The task was to identify which of 11 crystals of space group P4/mmm has a density of 4.53 g/cm³ within 0.40 g/cm³. The density was computed successively for individual candidates with PBE in CP2K. The mean atomic mass of each candidate is already known and is listed below.

```
candidate  mean atomic mass (u)
CoRuSi2                   54.04
Pt8SiGe3                 150.55
SrZnF4                    38.17
TiWN2                     64.93
TiPbTeO2                  82.93
InHF2                     38.46
LiZr2BiO6                 49.44
SrTa2PbO6                 75.27
MnPt                     125.01
SrPbF4                    61.80
ZnCdCu2O4                 46.11
```

Among crystals of space group P4/mmm, a higher mean atomic mass has mostly been found together with a higher density in earlier results, and the selection of candidates was guided accordingly.

The search started with CoRuSi2, whose density comes out as 7.63 g/cm³. The value lies above the target. The next candidate, SrZnF4, has a lower mean atomic mass of 38.17 u and gives 4.59 g/cm³. This agrees with the target of 4.53 g/cm³ within the tolerance, so this crystal is the one sought, identified after two runs.